Which crystal has a minimum direct gap of 4.65 eV, within 0.20 eV? There are 11 crystals that contain gallium to choose from. We calculate the minimum direct gap for one at a time, with RPBE in SIESTA. The structures used here come from an earlier relaxation with PBE. The mean atomic mass is known in advance for each crystal. Here are the values.

| candidate | structure | mean atomic mass (u) |
|---|---|---|
| Al3GaIn2N6 | P31m | 39 |
| GaCuSe2 | I-42d | 73 |
| ScAl2GaO6 | R3 | 26 |
| Al2GaInO6 | R3 | 33 |
| GaCuTeSe | Cc | 85 |
| LuAl2GaO6 | R3 | 39 |
| ScGaO3 | C2/m | 33 |
| Ga3InN4 | P3m1 | 48 |
| Al3Ga2BN6 | P3m1 | 26 |
| Ga2O3 | R-3 | 37 |
| Al3GaO6 | R3 | 25 |

To choose, we look at earlier results for crystals that contain gallium. There, a smaller minimum direct gap mostly goes with a higher mean atomic mass. First we calculate GaCuSe2. This gives 0.25 eV. This is too low. So we pick a crystal with a lower mean atomic mass: ScAl2GaO6, with 26 u. It gives 4.27 eV. The value is below the target. The next candidate should have a lower mean atomic mass. We take Al3GaO6, whose mean atomic mass is 25 u. The result is 4.67 eV. The search ends here, since this crystal is the one we looked for.